We searched 10 crystals of space group P4/nmm that contain gallium for a density of 4.5 g/cm³ within 0.1 g/cm³, running SevenNet-l3i5 in SevenNet on one candidate at a time.

The table gives the mean atomic mass of each candidate, known in advance.

```
candidate  mean atomic mass (u)
CaGaN                      41.3
CaGaC                      40.6
SrZn2Ga2                   71.6
MgGaN                      36.0
BaZn2Ga2                   81.5
NaAlGa                     39.9
KZn2Ga2                    61.9
CaGaO                      41.9
MnGaGe                     65.8
CaZn2Ga2                   62.1
```

The choice was guided by earlier results for crystals of space group P4/nmm that contain gallium: a higher mean atomic mass mostly went with a higher density.

For the first candidate, BaZn2Ga2, the density came out as 6.0 g/cm³.

The value exceeded the target, so we moved to a lower mean atomic mass and took KZn2Ga2 (61.9 u), which gave 4.5 g/cm³.

This was the crystal being looked for, and the search ended there.